The aim is to find, among 8 crystals of space group R-3m that contain selenium, a crystal with an entropy at 298 K of 49.8 J/(K·mol of atoms), accepted within 0.5 J/(K·mol of atoms). Each candidate is calculated separately with PET-OMAD-S, using UPET 0.3.1.

The mean atomic mass of each candidate is already known and is listed below.

| candidate | mean atomic mass (u) |
|---|---|
| KYSe2 | 71.5 |
| LiYSe2 | 63.4 |
| LuTlSe2 | 134.3 |
| CsBiSe2 | 125.0 |
| RbLaSe2 | 95.6 |
| InAgSe2 | 95.2 |
| TlBiSe2 | 142.8 |
| NaYSe2 | 67.5 |

Previous results for crystals of space group R-3m that contain selenium point to a common trend, in which candidates with a higher mean atomic mass mostly have a higher entropy at 298 K. This trend is used to pick the next candidate.

1. The first candidate is KYSe2, with a calculated entropy at 298 K of 39.1 J/(K·mol of atoms).
2. Since the value is too low, a candidate with a higher mean atomic mass is chosen next. This is CsBiSe2, whose mean atomic mass is 125.0 u, and its result is 50.1 J/(K·mol of atoms).

This crystal is the one that was looked for, so the search ends here.